Selection of a crystal with a target volume per atom from crystals of space group P3_121 that contain oxygen

From a set of 12 crystals of space group P3_121 that contain oxygen, a crystal with a volume per atom of 13.493 Å³, allowing a deviation of 0.700 Å³, is to be found. Each candidate is calculated individually in VASP at the r2SCAN level. For all candidates, the mean atomic mass is available in advance, as listed below.

| candidate | mean atomic mass (u) |
|---|---|
| ZrO2 | 41.1 |
| InAsO4 | 42.3 |
| In2O3 | 55.5 |
| SiO2 | 20.0 |
| SnO2 | 50.2 |
| TiO2 | 26.6 |
| BNO4 | 14.8 |
| FePO4 | 25.1 |
| BPO4 | 17.6 |
| HfO2 | 70.2 |
| CO2 | 14.7 |
| AlPO4 | 20.3 |

Candidates are selected using a trend found in earlier results for crystals of space group P3_121 that contain oxygen: those with a higher mean atomic mass mostly have a larger volume per atom.

The search starts with InAsO4, which gives 14.901 Å³. This result is above the target, so a crystal with a lower mean atomic mass is taken next: ZrO2, whose mean atomic mass is 41.1 u. It gives 25.332 Å³. The calculation of ZrO2 does not follow the rule of thumb, as the result moved away from the target. Other factors besides the mean atomic mass are thus involved, and the search continues. A lower mean atomic mass is sought in the next candidate because the last result lies above the target. This leads to CO2, with 14.7 u, which gives 7.160 Å³. Drawing a straight line through the last two points, the target should sit near a mean atomic mass of 23.9 u. FePO4 is nearest among those left, with 25.1 u, and comes out at 13.789 Å³. This crystal is therefore accepted as the one looked for, and the search is concluded.